We look for the biaxial strain in the (001) plane that gives BaPtGe (P2_13) a volume per atom of 25.87 Å³, to within 0.03 Å³. Each run is an r2SCAN calculation in VASP. For this search, the available settings are -3, -2, -1 and 0 %. Values in between cannot be calculated.

At 0 %, the first run gives 26.09 Å³. We know that stretching a crystal usually gives it more volume. The current value is too high. This points to -2 % as the next setting. The result is 25.70 Å³. By a straight line through the last two points, the target lies at about -1.1 %. The run at -1 %, the nearest setting, gives 25.89 Å³. Close enough. The target of 25.87 Å³ is reached, and the search ends after three runs.